We want to find the biaxial strain in the (001) plane at which AlGa5P6 (Cm) has a minimum direct gap of 1.048 eV, within 0.020 eV. To find it, we use calculations with PBEsol, carried out in CP2K 2026.2. Calculations are available only at the following settings: 0, +1.5, +3 and +4.5 %.

Our starting point is +1.5 %, which gives 1.225 eV.

The result is too high, but one run says nothing about the direction. A second run at +3 % gives 1.050 eV. The result lies within the tolerance, so no further runs are needed.